Here 11 copper-doped crystals are searched for a substitution energy of 1.210 eV, within 0.100 eV. PBEsol runs in VASP take them one after another. Earlier calculations give the distance to the site's neighbours of each candidate:

| candidate | crystal structure | defect | mean distance to neighbours (Å) |
|---|---|---|---|
| Zn2TeS | R3m | Cu-doped, cell of 28 atoms | 2.406 |
| Al7Co | P2/m | Cu-doped, cell of 32 atoms | 2.784 |
| ZnS | P6_3mc | Cu-doped, cell of 36 atoms | 2.268 |
| CaMgSi2O6 | C2/c | Cu-doped, cell of 40 atoms | 2.094 |
| Li3NbS4 | P-43m | Cu-doped, cell of 32 atoms | 2.327 |
| LuZnInNi | F-43m | Cu-doped, cell of 32 atoms | 2.760 |
| MgSc2Se4 | I4_1/amd | Cu-doped, cell of 28 atoms | 2.415 |
| Pd2Si | antifluorite | Cu-doped, cell of 24 atoms | 2.441 |
| ZnHgSeS | Pmm2 | Cu-doped, cell of 32 atoms | 2.339 |
| Ca2ZnN2 | I4/mmm | Cu-doped, cell of 25 atoms | 1.818 |
| CaNi2Si | P6_3/mmc | Cu-doped, cell of 32 atoms | 2.397 |

For copper-doped crystals, a larger distance to the site's neighbours has mostly come with a lower substitution energy in earlier results, and the choice uses this. Cu-doped Al7Co comes first, with a substitution energy of -0.194 eV. Too low. A crystal with a smaller distance to the site's neighbours comes next: Cu-doped MgSc2Se4, at 2.415 Å. It gives 2.620 eV. The last result is above the target, so the search moves to a larger distance to the site's neighbours. Cu-doped LuZnInNi, with 2.760 Å, gives -0.016 eV. To bring the value up, the next candidate has a smaller distance to the site's neighbours: Cu-doped Pd2Si (2.441 Å). It returns 1.248 eV. That matches 1.210 eV within the tolerance, so this is the crystal.